At which pressure does the volume per atom of ScBiO3 (P4mm) reach 13.092 Å³, within 0.090 Å³? You answer this with PBEsol calculations in VASP 6.6.1. You can run the calculation only at 0, 4, 8, 12 and 16 GPa.

The search begins at 0 GPa, which gives 14.247 Å³. So far the result is too high. We know that pressure lowers the volume per atom. This tells us which side to search, and the next run uses 8 GPa, which gives 13.118 Å³. This lies within the tolerance, so the search stops.